There are 14 crystals that contain platinum to choose from, and the goal is an elastic constant C11 of 101.5 GPa within 8.0 GPa. Candidates are calculated in turn with PET-OMat-S in UPET. For each candidate, the volume per atom from earlier calculations is as follows.

| candidate | volume per atom (Å³) |
|---|---|
| Al3Ni4Pt (Im-3m) | 12.40 |
| Al3CuAg3Pt (P4mm) | 15.80 |
| Fe5Co3Pt2 (R-3m) | 12.68 |
| Hg2PdPt3Te6 (P-3m1) | 25.51 |
| Ga2CuPt (P4/mmm) | 14.75 |
| Cd2Pt (antifluorite) | 22.52 |
| Co2Cu2Pt (R3m) | 12.51 |
| Fe2Pd3Pt3 (P-4m2) | 14.78 |
| Sr2Cd5Pt5 (P-6m2) | 21.82 |
| MgNbPt2 (P4/mmm) | 16.17 |
| MnFeNi9Pt (P4mm) | 11.48 |
| Ga2PtRu (P4/mmm) | 14.47 |
| FeNi3PdPt3 (P-4m2) | 13.42 |
| NiPt2Si6 (P-3m1) | 15.48 |

For crystals that contain platinum, earlier results link a larger volume per atom to a lower elastic constant C11 in most cases. This is used to pick the next candidate.

1. The search begins with MnFeNi9Pt, which gives 256.1 GPa.
2. Too high. The next candidate is Sr2Cd5Pt5, whose volume per atom is larger at 21.82 Å³, and it gives 116.7 GPa.
3. A linear estimate from the last two points places the target near a volume per atom of 22.95 Å³. The nearest candidate left is Cd2Pt (22.52 Å³), which gives 95.4 GPa.

This is close enough to 101.5 GPa, and the search ends here after three runs.